For NiCu3Pt2 (Cm) we are looking for the biaxial strain in the (001) plane that gives a density of 14.186 g/cm³, with a tolerance of 0.030 g/cm³. The calculations use PBEsol in CP2K 2026.2. The settings we can run are -3, -2, -1 and 0 %, and those are the only ones available to us.

The first run is at 0 %, and it gives 14.033 g/cm³.

Here the physics tells us where to go: stretching a crystal usually lowers its density. Our value is too low, so we step to -1 % and get 14.203 g/cm³.

That is within the tolerance of the target, so the search ends here.

Interpolating between the runs, the value of exactly 14.186 g/cm³ would sit at about -0.90 %.